### Search for the biaxial strain in the (010) plane at which CdAuP3 (C2/m) reaches a given volume per atom

Goal: a volume per atom of 19.612 Å³ for CdAuP3 (C2/m), within 0.040 Å³, by varying the biaxial strain in the (010) plane. All runs use WC in SIESTA. The available settings are -3, -2, -1 and 0 %. Runs at other settings are not possible.

A first run at -3 % yields 19.162 Å³. The current value is too low. Since stretching a crystal usually gives it more volume, the next run uses -1 %, which gives 19.632 Å³. The tolerance is met, which completes the search after two runs.